Which of 11 crystals that contain indium has a Young's modulus of 186.9 GPa (tolerance 5.0 GPa)? Candidates are evaluated sequentially with PBEsol in the unnamed plane-wave code. Previously calculated volumes per atom for all candidates are as follows.

```
candidate,structure,volume per atom (Å³)
In3AsN2,I-4m2,19.1
La2ScInO6,P2_1/c,13.5
InAu2,I4/mmm,18.8
LuIn3C3,P6_3/mmc,15.7
InAg5,P-62m,17.3
GaIn6P7,R3,24.6
ScAlIn2O6,C2/m,11.0
AlGaInSb3,Cm,30.6
GaIn5P6,P3m1,24.5
InAs,zinc blende,28.2
LiInSe2,I4_1/amd,21.5
```

The selection is guided by earlier results for crystals that contain indium: in these, the Young's modulus mostly falls as the volume per atom rises.

Initial candidate: InAs, with 68.8 GPa.

The value falls short of the target. InAg5, whose volume per atom is smaller at 17.3 Å³, is calculated next. It gives 73.2 GPa.

The last value lies below the target. Moving to a smaller volume per atom, ScAlIn2O6 (11.0 Å³) is calculated, and 229.2 GPa is obtained.

A straight line through the last two results places the target at a volume per atom of about 12.7 Å³. The closest remaining candidate is La2ScInO6 (13.5 Å³), which gives 181.8 GPa.

We find no crystal that meets the criterion. The expected volume per atom lies between 11.0 Å³ and 13.5 Å³, as inferred from the computed values and the rule used to select candidates. None of the candidates not yet computed has a volume per atom in that range. The closest computed value, 181.8 GPa, belongs to La2ScInO6.